Which thickness of a film with (11-20) faces brings the ionisation energy of MgGeN2 (P3m1) to 5.968 eV, within 0.020 eV? HSE06@PBE calculations in GPAW give the answer. The structures were relaxed beforehand with PBEsol, a different method. Calculations can be done at 4.8, 6.4, 8 and 9.6 Å and at no other settings.

At 9.6 Å, the first run gives 5.720 eV. The opening run took the outermost setting and fell short of the target. This leaves a single direction open. Moving to 8 Å gives 5.807 eV. The last step moved toward the target but fell short, so the next run is at 6.4 Å, further on. It gives 5.954 eV. This meets the target of 5.968 eV within tolerance, and no further runs are needed.